We sought the pressure at which the lattice parameter a of Ru (hcp) reaches 2.6828 Å, within 0.0020 Å, using PBEsol calculations in VASP. The accessible settings are restricted to 0, 4, 8, 12 and 16 GPa.

At 0 GPa, the first calculation gave 2.6920 Å. So far the result is too high. It is known that pressure usually shortens the lattice parameters. The search therefore moves to 8 GPa. There the value is 2.6717 Å.

A linear estimate from the last two runs places the target near 3.6 GPa. We used the nearest available setting, 4 GPa, and obtained 2.6816 Å. This meets the tolerance. In total, the search required three runs.